Adjusting share of N replaced by As to set the bulk modulus of AlN (wurtzite)

Target: a bulk modulus of 82.3 GPa (tolerance 5.0 GPa) for AlN (wurtzite), adjusted through the share of N replaced by As. Method: PBEsol, VASP. The computed settings are restricted to 0, 16.7, 66.7, 83.3 and 100 %.

The first run, at 0 %, gives 202.1 GPa.

A value that is too high at the very end of the range leaves only the settings on one side to be tried, and the search accordingly moved to 16.7 %, where the result was 167.0 GPa.

Drawing a straight line through the last two points places the target at about 57 %. The run at 66.7 %, the nearest available setting, gives 101.6 GPa.

A linear estimate based on the last two runs gives about 81 %. Of the available settings, 83.3 % is closest. It yields 84.5 GPa.

This is within the tolerance, and the search ends after four runs.